Finding the thickness of a film with (101) faces at which TiO2 (I4_1/amd) reaches a chosen band gap

The task is to find the thickness of a film with (101) faces at which TiO2 (I4_1/amd) has a band gap of 3.55 eV, to within 0.04 eV, using calculations with r2SCAN+D3(BJ)-ATM in the unnamed plane-wave code. The set of possible settings is fixed: runs can be made at 3.5, 7, 10.5 and 14 Å, but not at any other value.

A first run at 10.5 Å gives a value of 2.93 eV. That is below the target, but one point is not enough to know in which direction to move. A second run at 3.5 Å gives 3.52 eV. The result is within the accepted tolerance, so we can stop.